Tuning the minimum direct gap of MgCdS2 (P3m1) through the pressure

We now ask at which pressure the minimum direct gap of MgCdS2 (P3m1) reaches 3.363 eV, to within 0.020 eV, and we answer this with calculations using HSE06 in VASP. The geometries entering these calculations come from a prior relaxation with LDA. The only settings at which we can run the calculation are 0, 2, 4 and 8 GPa.

Our first run is made at 0 GPa and returns 3.223 eV. A value that is too low at an end of the range tells us which way to go, since settings exist on one side only. The next step is 4 GPa, and this run gives 3.404 eV. The target now lies between the results at 0 GPa and 4 GPa, so we try 2 GPa, which lies between them. It gives 3.318 eV. The search ends without a setting that hits the target. The results for the neighbouring settings 2 GPa and 4 GPa bracket 3.363 eV, but neither lies within the tolerance. Interpolating linearly between them, the target would be reached at about 3.0 GPa, while the closest actual result is that of 4 GPa, 3.404 eV.